# Matching a wanted minimum direct gap among crystals that contain nitrogen

Our task is to find, among 12 crystals that contain nitrogen, a crystal whose minimum direct gap is 1.953 eV, within 0.100 eV. Each candidate is calculated in turn with PBE, using FLEUR MaX-R8.1. The atomic positions and cell shapes come from an earlier relaxation with PBEsol. Each candidate's mean atomic mass is already available. The table below collects these values.

| candidate | structure | mean atomic mass (u) |
|---|---|---|
| YAlInN3 | I4mm | 45 |
| YGa2N3 | P-3m1 | 45 |
| AlB3P2N2 | P3m1 | 19 |
| YSc2InN4 | Pmm2 | 44 |
| Al3InN4 | Pm-3m | 31 |
| AlIn2N3 | I-4m2 | 50 |
| Y2ScInN4 | P2/m | 49 |
| Ca3SbN | Pm-3m | 51 |
| GaAl3N4 | P-43m | 26 |
| GaBPN | P3m1 | 31 |
| Y6ScInN8 | P2/m | 50 |
| SrMg2N2 | P-3m1 | 33 |

For crystals that contain nitrogen, earlier results suggest that mean atomic mass and minimum direct gap mostly move in opposite directions. A candidate with a higher mean atomic mass is therefore likely to have a smaller minimum direct gap, and we choose accordingly.

1. Starting with YAlInN3, we obtain 1.088 eV.
2. Too low, then, and so the next candidate should have a lower mean atomic mass. We take SrMg2N2 (33 u) and find 1.890 eV.

This value is within the tolerance, so this crystal is the one we wanted.